The question here is at which biaxial strain in the (0001) plane the band gap of MoS2 (P6_3/mmc) reaches 0.645 eV, within 0.007 eV, and we answer it with LDA calculations in FLEUR. All crystal structures had been relaxed with PBE+D3(BJ) before these calculations were run. We're limited here, because the only settings available for a run are -1, 0, +1 and +2 %.

The first run is at −1 %, and it comes out at 0.714 eV. The first run lay at the limit of the available settings, and its value is too high. Of the settings left, +1 % is taken next. The result is 0.666 eV.

A straight line through the last two runs reaches the target at about +1.9 %. The nearest setting we can use is +2 %, and it gives 0.631 eV. No available setting reaches the target. Between +1 % and +2 %, which are neighbours, the results straddle 0.645 eV without either landing within the tolerance. The closer result belongs to +2 %, at 0.631 eV, and if we draw a straight line between the two points, the target falls at about +1.6 %.